At which strain along [111] under uniaxial stress does the transverse strain of ZnTe (zinc blende) come to 0.365 %, within 0.040 %? We determine this with PET-MAD-S 1.6 in UPET 0.3.1. Calculations are possible at -1.6, -0.8, +0.8 and +1.6 % and at no intermediate or further settings.

The search begins at -0.8 %, where the result is 0.188 %.

The value so far is too low. Since a crystal that is stretched in one direction usually shrinks across it, the next run moves to -1.6 %, which gives 0.373 %.

This is close enough to the target of 0.365 %, which ends the search after two runs.